We have 10 elemental crystals. We want one with a c-axis thermal expansion coefficient at 300 K of 6.78 ×10⁻⁶/K, give or take 0.70 ×10⁻⁶/K. Each candidate is calculated separately with PBEsol in VASP.

We start from what earlier calculations give us. That is the Debye temperature of every candidate, listed below.

```json
[
  {"candidate": "Sn (P6_3/mmc)", "elastic Debye temperature (K)": 201},
  {"candidate": "Rh (P6_3/mmc)", "elastic Debye temperature (K)": 486},
  {"candidate": "Ir (hcp)", "elastic Debye temperature (K)": 368},
  {"candidate": "B (R-3m)", "elastic Debye temperature (K)": 1530},
  {"candidate": "C (P6_3/mmc)", "elastic Debye temperature (K)": 2240},
  {"candidate": "Sr (hcp)", "elastic Debye temperature (K)": 136},
  {"candidate": "Ti (P6/mmm)", "elastic Debye temperature (K)": 475},
  {"candidate": "Tc (hcp)", "elastic Debye temperature (K)": 502},
  {"candidate": "Si (P6_3/mmc)", "elastic Debye temperature (K)": 620},
  {"candidate": "La (P6_3/mmc)", "elastic Debye temperature (K)": 170}
]
```

Among elemental crystals, earlier results link the two properties. A higher Debye temperature mostly comes with a smaller c-axis thermal expansion coefficient at 300 K. That guides the next choice.

The first candidate is C. Its c-axis thermal expansion coefficient at 300 K comes out at 1.11 ×10⁻⁶/K.

Below target. We go to B, with its lower Debye temperature of 1530 K, and get 2.94 ×10⁻⁶/K.

Too low. We move to Tc, whose Debye temperature is lower at 502 K. That gives 6.30 ×10⁻⁶/K.

This is close enough to 6.78 ×10⁻⁶/K. So this crystal is the one we wanted.